## Searching crystals that contain nickel for a target Debye temperature

This search asks which of 14 crystals that contain nickel reaches a Debye temperature of 395.7 K, within 7.0 K. The Debye temperature is computed for a single candidate at each step, with PET-OMat-S in UPET.

We already have the mean atomic mass for all candidates, as listed below.

```json
[
  {"candidate": "NiPtW2", "structure": "Pmm2", "mean atomic mass (u)": 155.36},
  {"candidate": "NiPt4Mo2Si5", "structure": "Pm", "mean atomic mass (u)": 97.61},
  {"candidate": "NiCuAg", "structure": "P3m1", "mean atomic mass (u)": 76.70},
  {"candidate": "TiNiRuSi2", "structure": "I-4m2", "mean atomic mass (u)": 52.76},
  {"candidate": "Al4NiPt2Ru", "structure": "Cmmm", "mean atomic mass (u)": 82.23},
  {"candidate": "MnFeNi2", "structure": "Imm2", "mean atomic mass (u)": 57.04},
  {"candidate": "NiRuSi2", "structure": "P4/mmm", "mean atomic mass (u)": 53.98},
  {"candidate": "Hf2TiNiSi4", "structure": "Pm", "mean atomic mass (u)": 71.98},
  {"candidate": "HfCoNi", "structure": "P-4m2", "mean atomic mass (u)": 98.71},
  {"candidate": "CdNiSi2O6", "structure": "C2/c", "mean atomic mass (u)": 32.33},
  {"candidate": "MnCoNi2B2", "structure": "Cm", "mean atomic mass (u)": 42.15},
  {"candidate": "NiPtSiGe", "structure": "Pmc2_1", "mean atomic mass (u)": 88.62},
  {"candidate": "Zr2Ni4PdIrSi8", "structure": "Pm", "mean atomic mass (u)": 58.78},
  {"candidate": "Co2NiPt", "structure": "Pmmm", "mean atomic mass (u)": 92.91}
]
```

We let earlier results for crystals that contain nickel guide the choice. In those, the ones with a higher mean atomic mass mostly have a lower Debye temperature. The search begins with TiNiRuSi2, which gives 430.3 K. With the result above the target, the next choice is Hf2TiNiSi4, which has a higher mean atomic mass of 71.98 u. Its result is 320.7 K. Drawing a straight line through the two latest results suggests a mean atomic mass of about 58.83 u. The closest remaining candidate is Zr2Ni4PdIrSi8 (58.78 u), which gives 390.0 K. That matches the target of 395.7 K, so this is the crystal we were looking for, found after three runs.